Target: a volume per atom of 12.12 Å³ for ZnCu (P4/mmm), to within 0.04 Å³, by varying the share of Cu replaced by Ni. Calculations were done with PBEsol in VASP 6.6.1. We can carry out calculations at 0, 25, 50, 75 and 100 %, and at no other settings.

We started at 0 %, which gives 12.36 Å³.

Starting from an extreme setting gave a value above the target. That leaves only the settings on one side, and 25 % comes next, at 12.14 Å³.

That is within the tolerance of the target, so the search stops here.